Choosing the pressure that gives WMoS4 (P-6m2) a target lattice parameter a

The lattice parameter a of WMoS4 (P-6m2) is to be brought to 3.1023 Å, within 0.0020 Å, by choosing the pressure. Calculations use PET-OMAD-S+D3(BJ) in UPET. Only the settings 0, 1.5, 3 and 6 GPa are available for calculation.

Run 1 is at 0 GPa and gives 3.1132 Å. The last result was too high. The relevant physical fact is that pressure usually shortens the lattice parameters. Accordingly, 1.5 GPa was chosen next. This run gave 3.1017 Å. The target is met within the tolerance. The search ends with this run. Interpolation between the runs puts exactly 3.1023 Å at about 1.42 GPa.